Calculations with GFN1-xTB, run in tblite 0.8.0, are used to find the strain along [100] under uniaxial stress at which Ga4SbP3 (Amm2) has a volume per atom of 24.04 Å³ to within 0.01 Å³. The available settings are limited to 0, +0.5, +1 and +1.5 %.

The first run, at 0 %, gives 23.92 Å³. With the result too low and given that stretching a crystal usually gives it more volume, the search moves to +0.5 %: 23.98 Å³. A linear estimate from the last two runs puts the target near +1.00 %. The closest setting available, +1 %, gives 24.04 Å³. The result is close enough to the target, and no further runs are needed.